Using Stillinger-Weber in LAMMPS 22 Jul 2025, I search for the biaxial strain in the (111) plane that gives ZnTe (zinc blende) a volume per atom of 28.363 Å³, with a tolerance of 0.040 Å³. Only the following settings can be used for a run: 0, +0.75, +1.5 and +2.25 %.

Starting at +0.75 %, I get 28.624 Å³.

At this point the result was too high. It is known that stretching a crystal usually gives it more volume, so the next run used 0 % and gave 28.387 Å³. This meets the target: 0 % gives 28.387 Å³. I needed two runs.